### Searching among crystals that contain gallium for a target minimum direct gap

Among 12 crystals that contain gallium, we look for a minimum direct gap of 0.373 eV, within 0.080 eV, by computing one candidate at a time with r2SCAN in VASP. Earlier calculations give the following values of mean nearest-neighbour distance for the candidates.

| candidate | structure | mean nearest-neighbour distance (Å) |
|---|---|---|
| AlGa2As3 | P6_3mc | 2.4531 |
| GaIn3N4 | Pm | 2.0548 |
| Y2GaN3 | I4/mmm | 2.1753 |
| GaCuSe2 | R-3m | 2.3329 |
| Ga2HgSe4 | I-4 | 2.4597 |
| Sc3GaN4 | P-6m2 | 2.1105 |
| Al3GaSb4 | Cc | 2.6682 |
| Al3Ga2InN6 | Cm | 1.9126 |
| Hf2NbGaO8 | I-4 | 1.9190 |
| Al3Ga2Sb5 | R3m | 2.6658 |
| Al2GaSb3 | P3m1 | 2.6668 |
| LiGaTe2 | I4/mcm | 2.8286 |

The choice of candidates follows a trend seen in earlier results for crystals that contain gallium. In these, a larger mean nearest-neighbour distance usually comes with a smaller minimum direct gap.

We start with Al3GaSb4 and obtain a minimum direct gap of 1.113 eV. To bring the value down, we move to LiGaTe2, which has a larger mean nearest-neighbour distance (2.8286 Å). Its result is 0.452 eV. This crystal is therefore the one we look for, and the search ends.